Calculations with rev-vdW-DF2 in VASP 6.6.1 are used to find the pressure at which Sb2Te2S (Cm) has a density of 6.5 g/cm³, to within 0.1 g/cm³. The choice is limited to 0, 1.5, 3, 4.5 and 6 GPa, because runs were possible only at these settings.

The first run, at 0 GPa, gives 6.0 g/cm³. Up to this point the value was too low. It is known that pressure raises the density, so the search moved to 1.5 GPa and obtained 6.3 g/cm³.

A linear estimate based on the last two runs points to about 2.5 GPa. We therefore run at 3 GPa, the closest available setting, and obtain 6.5 g/cm³. This is within the tolerance, so the search ended after three runs.